Among 13 crystals of two elements, we want one with a maximum zone-centre phonon frequency without LO shift of 238.4 cm⁻¹, give or take 20.0 cm⁻¹. The calculations use LDA in CP2K and treat one candidate per run. Earlier calculations have already provided the volume per atom of these candidates. They are listed here.

| candidate | volume per atom (Å³) |
|---|---|
| MnNi3 (Cu3Au type) | 10.4 |
| B2Te5 (I4/m) | 25.3 |
| Si2Sn (I-4m2) | 23.6 |
| GaN (zinc blende) | 11.2 |
| InSe (I4/mcm) | 25.7 |
| Si2Ge (Imm2) | 20.2 |
| Si5Sn3 (P-43m) | 24.1 |
| Ge7C (R3) | 17.6 |
| SiC (Pmma) | 10.4 |
| Y2O3 (R-3c) | 13.8 |
| In2Te5 (I4/m) | 32.8 |
| GaSb (wurtzite) | 27.8 |
| As2Te3 (C2/m) | 27.5 |

Earlier results for crystals of two elements show that those with a larger volume per atom mostly have a lower maximum zone-centre phonon frequency without LO shift. This guides which candidate to try next.

We start with As2Te3, which gives 193.5 cm⁻¹.

The target lies above this result, so the search continues with InSe, which has a smaller volume per atom of 25.7 Å³. It yields 236.2 cm⁻¹.

That settles it after two runs: this crystal is the one we were looking for.